We want to find the thickness of a film with (11-20) faces at which Al2O3 (R3m) has an ionisation energy of 7.755 eV, to within 0.001 eV. The calculations are done with HSE06 in Quantum ESPRESSO 7.5. The crystal structures had been relaxed with r2SCAN before these calculations. In this protocol, the allowed settings are fixed to 4.5, 6, 7.5 and 9 Å. Intermediate settings cannot be run.

The starting point is 7.5 Å, with a result of 7.752 eV. Too low. To learn the direction, we make a second run at 6 Å, which yields 7.729 eV. The last step took us further from the target. Going to the other side, at 9 Å, gives 7.755 eV. That is close enough to the target, and no further run is needed.